The question to be answered is which of 8 crystals that contain tellurium has a Grüneisen parameter of 1.52, within 0.05. The Grüneisen parameter is calculated for one candidate at a time with PBEsol in VASP 6.6.1.

The following values of the shear modulus are available from earlier calculations.

```
candidate   structure  shear modulus (GPa)
Cs2HgSnTe4      I-42m                    7
SnTe              R3m                   31
Cd4TeSe3        P-43m                   15
BeHg3Te4        P-43m                   18
Be2TeS          P-4m2                   50
Zn2TeS            R3m                   27
Cu3SbTe4        P-43m                   22
Mg2TeSe            Cm                   12
```

For crystals that contain tellurium, earlier results indicate that the Grüneisen parameter is mostly larger where the shear modulus is higher. This trend is used in choosing the next candidate. For BeHg3Te4, taken first, the Grüneisen parameter comes out as 0.78. This is too low, so a crystal with a higher shear modulus is taken next: SnTe, whose shear modulus is 31 GPa. It gives 1.99. If the last two results are joined by a straight line, the target corresponds to a shear modulus of roughly 26 GPa. Among those not yet calculated, Zn2TeS (27 GPa) is nearest, and the result is 0.94. On the basis of the results obtained and the rule used to guide the search, the required crystal is expected to have a shear modulus between 27 GPa and 31 GPa. None of the candidates not yet calculated falls within this interval. The closest value found is that of SnTe, 1.99, and the search is therefore ended after three runs.